## Tuning the band gap of Ge3SnTeSe3 (Pm) through the shear strain between [010] and [100]

The task is to find the shear strain between [010] and [100] at which Ge3SnTeSe3 (Pm) has a band gap of 0.43 eV. A deviation of 0.01 eV is allowed. Each run uses rev-vdW-DF2 in VASP. Only a fixed set of settings is available. These are 0, +1.12, +2.25 and +3.38 %.

We start at 0 %. The result is 0.50 eV. The first run was made at an extreme setting. Its result was too high. That leaves only the settings on one side. The next choice is +1.12 %, which gives 0.48 eV. A straight line through the last two runs reaches the target at about +3.9 %. The nearest available setting is +3.38 %. It gives 0.39 eV. Draw a straight line through the last two results. It meets the target near +2.4 %. The closest setting we can use is +2.25 %, which gives 0.43 eV. This value is close enough to the target. No further runs are needed.